Tuning the band gap of Zn2SiO4 (I-42d) by thickness of a film with (110) faces

Runs with PBEsol in VASP determine at which thickness of a film with (110) faces the band gap of Zn2SiO4 (I-42d) comes to 2.33 eV, within 0.03 eV. Calculations can be run at 5, 7.5, 9.9 and 12.4 Å only.

At 12.4 Å the result is 2.21 eV.

The result of the first run, made at an end of the range, is too low. Only settings on one side are left, and 7.5 Å comes next, giving 2.34 eV.

The result is within the tolerance, and the search stops.